## Finding the biaxial strain in the (001) plane that gives MnRu2Si (Heusler) a set volume per atom

The biaxial strain in the (001) plane is sought at which the volume per atom of MnRu2Si (Heusler) comes to 13.0 Å³ (tolerance 0.1 Å³). Method: PBEsol in GPAW. The calculations can be run at -1.5, 0, +1.5 and +3 % and at no other setting.

The run at 0 % comes out at 12.5 Å³. Stretching a crystal usually gives it more volume. With the value too low, the search moves to +1.5 %, which gives 12.7 Å³.

A linear estimate puts the target at about +3.8 %, so +3 % is next and gives 13.0 Å³. This is within the tolerance of the target, so the search ends.